**Matching a wanted density within crystals of space group R-3m that contain fluorine**

Among 10 crystals of space group R-3m that contain fluorine, we look for one whose density equals 6.92 g/cm³, within 0.20 g/cm³, calculating one candidate after another with PBEsol in VASP.

Below, each candidate appears with its known mean atomic mass.

| candidate | mean atomic mass (u) |
|---|---|
| LuSeF | 90.98 |
| GdOF | 64.08 |
| RbClF2 | 39.73 |
| KHF2 | 19.53 |
| CsLuF4 | 63.98 |
| PtPbF6 | 64.53 |
| ScCuF4 | 30.75 |
| BaSnF6 | 46.25 |
| LiAgSb2F12 | 36.64 |
| CaPbF4 | 53.88 |

Among crystals of space group R-3m that contain fluorine, a higher mean atomic mass mostly goes with a higher density, according to earlier results. The search uses this to choose among the candidates.

First, we calculate RbClF2 and obtain 3.48 g/cm³. Too low, so we turn to PtPbF6, whose mean atomic mass of 64.53 u is higher. It gives 7.92 g/cm³. The last two results suggest, by a linear estimate, a mean atomic mass of about 58.94 u, so the next candidate is CsLuF4 (63.98 u). Its result is 6.23 g/cm³. Since the value is too low, the next choice is GdOF, with a higher mean atomic mass of 64.08 u. The calculation returns 7.84 g/cm³. The search ends here without a match. The results so far and the search rule place the wanted crystal at mean atomic mass between 63.98 u and 64.08 u, but none of the untried candidates falls in that range. The closest result is that of CsLuF4, at 6.23 g/cm³.